## Finding the biaxial strain in its plane at which InGe2SbS5 (single layer) reaches a target film height

The film height of InGe2SbS5 (single layer) should come to 12.1 Å, within 0.1 Å. Calculations in the unnamed plane-wave code with PBE show at which biaxial strain in its plane this happens. Runs are possible only at 0, +1.2, +2.4 and +3.6 %.

At +2.4 %, the first result is 12.3 Å.

The value lies above the target, and a single point gives no direction. We therefore try +1.2 % and get 12.4 Å.

The value moved away from the target. We turn around and try +3.6 %, which gives 12.1 Å.

The value falls within the tolerance. No further run is needed.

The following table gives every run, in the order it was made.

| strain (%) | height (Å) |
|---|---|
| 2.4 | 12.3 |
| 1.2 | 12.4 |
| 3.6 | 12.1 |